Here we're looking for the biaxial strain in the (010) plane that gives MoTeO6 (Pmn2_1) a density of 5.52 g/cm³, within 0.01 g/cm³. The calculations are done with rev-vdW-DF2 in VASP. The runs are limited to -2, -1, 0, +1 and +2 %, with nothing in between.

At 0 %, the result is 5.44 g/cm³. So far the result is too low. The physics helps here: stretching a crystal usually lowers its density. Following that, we pick -2 %, which comes out at 5.52 g/cm³. That's within the tolerance of the target, so we can stop here.